**Screening crystals that contain aluminium for a target value of the transverse speed of sound**

Among 16 crystals that contain aluminium, one is sought whose transverse speed of sound equals 6.054 km/s within 0.100 km/s. The candidates are calculated one after the other with MACE-MPA-0 in MACE.

The mean nearest-neighbour distance of each candidate is known from earlier calculations and is listed below.

```
candidate      structure  mean nearest-neighbour distance (Å)
AlCuO2               R3m                               1.8279
Al2B2Sb3P           Fmm2                               2.2321
ZrAlNi2         P6_3/mmc                               2.5216
Al2CuAgS4            I-4                               2.3218
AlGa4N5             C2/m                               2.0972
TaAl3Rh2            P4mm                               2.5847
Al2GaBiO6             R3                               1.9556
Al3InSb4            Pmm2                               2.7025
MgAl             WC type                               3.0018
Al2Ru       antifluorite                               2.5438
MgZrAl2O6         P4/mmm                               1.9686
AlGaB4N6              Pm                               1.5937
AlGa5SbAs5          P3m1                               2.4976
GdAlO3              C2/m                               1.9326
Al8C4S3O             R3m                               1.9933
NbAlN2              R-3m                               2.0861
```

The choice is guided by earlier results for crystals that contain aluminium: where the mean nearest-neighbour distance is larger, the transverse speed of sound mostly takes a smaller value.

1. The search begins with ZrAlNi2. Its transverse speed of sound is calculated to be 3.248 km/s.
2. As the value falls short of the target, the next candidate should have a smaller mean nearest-neighbour distance. This is AlGaB4N6, at 1.5937 Å, which gives 6.040 km/s.

The result matches the target of 6.054 km/s within the tolerance, so this crystal is the one looked for, found after two runs.